## Finding the biaxial strain in the (001) plane that gives ZrHClO (Pmm2) a chosen mean nearest-neighbour distance

The biaxial strain in the (001) plane is adjusted until the mean nearest-neighbour distance of ZrHClO (Pmm2) lies within 0.001 Å of 1.693 Å. Each run uses PBE as implemented in VASP. Runs could be carried out at -1.6, -0.8, 0, +0.8 and +1.6 % and at no other setting.

The initial setting is 0 %. It gives 1.701 Å. The value obtained so far was too high. It is known that stretching a crystal usually moves its atoms apart. The next run therefore used -1.6 %, on the side this points to. It gave 1.693 Å. The target was 1.693 Å, and this result lies within the tolerance. The search therefore ends.